Screening crystals that contain indium for a given minimum optical phonon frequency

The aim is to find, among 15 crystals that contain indium, one whose minimum optical phonon frequency equals 115.78 cm⁻¹ within 4.00 cm⁻¹. Candidates are calculated one at a time with PBEsol, using VASP. Values of bulk modulus for all candidates, known from earlier calculations, are collected in the table below.

```
candidate      structure  bulk modulus (GPa)
ScAlInN3            P3m1                 213
In4SbAs2P          I-42m                  54
ScIn3N4            Pm-3m                 186
AlIn3O6               R3                 178
LaIn2N3            P-3m1                 152
ScIn3O6               R3                 171
InAuPd2             P3m1                 142
ScAl2InN4            I-4                 169
In2Ni       antifluorite                  93
GaIn2As2P          I-4m2                  63
Ga2In3AsP4          Imm2                  70
AlGaIn3P5            R3m                  73
AlIn5As6              Cm                  57
InCuAg              I4mm                 102
Al3InAs4             R3m                  67
```

Among crystals that contain indium, a higher bulk modulus mostly goes with a higher minimum optical phonon frequency, according to earlier results. The search uses this trend.

As the first candidate, AlIn5As6 has a minimum optical phonon frequency of 42.48 cm⁻¹.

This is below the target, so a crystal with a higher bulk modulus is next: InAuPd2, with 142 GPa. It gives 49.48 cm⁻¹.

Since the result falls short of the target, the next candidate has a higher bulk modulus. This is ScAlInN3 (213 GPa), which gives 131.93 cm⁻¹.

Drawing a straight line through the last two points gives a bulk modulus of about 199 GPa for the target. ScIn3N4, with 186 GPa, is the nearest of those left and gives 118.21 cm⁻¹.

It is the crystal that was looked for, and the search ends here.